Finding the share of Ga replaced by Al that gives Ga5InN6 (Cm) a chosen formation energy

Calculations with PBEsol in VASP are used to find the share of Ga replaced by Al at which the formation energy of Ga5InN6 (Cm) comes to -1.079 eV/atom, within 0.040 eV/atom. Runs are possible at 0, 20, 60, 80 and 100 %, and not at any setting in between.

Starting at 20 %, the calculation gives -0.637 eV/atom. This lies above the target. To see which way the value moves, a second run is made at 0 %, which gives -0.498 eV/atom.

A linear estimate from the last two results places the target near 84 %, so the next run is at 80 %, the closest setting. It gives -1.087 eV/atom. This is within the tolerance of the target, so the search ends after three runs.